Here the task was to find, among 12 crystals that contain calcium, a crystal with a minimum direct gap of 0.843 eV (tolerance 0.100 eV). We worked through them one by one with PBEsol calculations in VASP.

Earlier calculations had already given us the formation energy of all the candidates. They are listed here.

```
candidate              formation energy (eV/atom)
CaInAsO (P6_3mc)                            -1.46
CaMgGe (half-Heusler)                       -0.51
CaScGaN2 (R3m)                              -1.13
CaLiAgS2 (I-4m2)                            -0.68
BaCaMgTeO6 (F-43m)                          -2.37
Ca2MgS3 (P-3m1)                             -1.95
CsCaHfNbO6 (F-43m)                          -2.90
SrCaZr2O6 (Cmmm)                            -3.37
Ca2TiSiO6 (P4/mmm)                          -3.09
BaCa2As2 (Cmc2_1)                           -1.14
CaBrF (P4/nmm)                              -3.10
CaHgAsI (Pmm2)                              -0.69
```

Among crystals that contain calcium, earlier results showed a higher formation energy mostly going with a smaller minimum direct gap, and that guided which candidate we picked.

1. The first candidate was CsCaHfNbO6, and its minimum direct gap came out as 2.423 eV.
2. That was too high, so the next crystal had a higher formation energy. It was CaInAsO, with -1.46 eV/atom, and it gave 0.752 eV.

That result met the target, and we were done after two runs.